Finding a crystal with a chosen elastic constant C11 among crystals of space group P3m1 that contain nitrogen

Which of 9 crystals of space group P3m1 that contain nitrogen has an elastic constant C11 of 227.4 GPa, within 20.0 GPa? The elastic constant C11 is calculated with PET-OMAD-S in UPET, one candidate at a time.

From earlier calculations we already know the formation energy of every candidate. These values are collected in the following table.

```
candidate  formation energy (eV/atom)
Al5InP3N3                     −0.5269
Ta2V2CN                       −0.7676
HgSnAsN                        0.4423
Ta2NbCN2                      −1.0335
NbMoCN                        −0.6955
YGa3In2N6                     −0.4646
TaNbVN3                       −1.3275
Ga3InAsN3                     −0.1696
In6AsPN4                       0.0786
```

We can be guided by a trend seen before in crystals of space group P3m1 that contain nitrogen: those with a higher formation energy mostly have a lower elastic constant C11. Our first choice is Ta2V2CN, which gives 416.4 GPa. This is too high, so we turn to a crystal with a higher formation energy: Ga3InAsN3, with −0.1696 eV/atom. It gives 172.7 GPa. Drawing a straight line through the last two points, we expect the target near a formation energy of −0.3038 eV/atom. The closest remaining candidate is YGa3In2N6, at −0.4646 eV/atom, which yields 218.9 GPa. The result fits the target of 227.4 GPa, so this is the crystal we wanted. In all, the search took three runs.